Locating a prescribed band gap among crystals that contain fluorine

A search was undertaken among 8 crystals that contain fluorine for a band gap of 5.084 eV, within 0.200 eV. Candidates are treated individually, with PBE+D3 in VASP 6.6.1. Before the present calculations, PBE had been used to relax the crystal structures. Each candidate's mean atomic mass, known beforehand, is given in the following table.

```
candidate,mean atomic mass (u)
Hg2SnF6 (P-31m),70.4
CuF2 (P2_1/c),33.8
Ag2SnF6 (P-31m),49.8
CaF2 (fluorite),26.0
Cu2SnF6 (P-31m),40.0
Li2SnF6 (P-31m),27.4
CaClF (P6_3/mmc),31.5
Na5AgF6 (P2/m),28.1
```

The choice among the candidates draws on earlier results for crystals that contain fluorine, in which those with a higher mean atomic mass mostly have a smaller band gap. The search started from Ag2SnF6, for which the calculated band gap is 1.185 eV. Since the value falls short of the target, the next candidate was chosen with a lower mean atomic mass. This is Na5AgF6, at 28.1 u, and the result was 2.453 eV. The result lies below the target. Accordingly, CaF2 was selected, whose mean atomic mass of 26.0 u is lower. Its calculation yielded 7.110 eV. Since the value exceeds the target, the next candidate was chosen with a higher mean atomic mass. This is Li2SnF6, at 27.4 u, and the result was 5.008 eV. This identifies the crystal sought, and no further candidates need to be examined.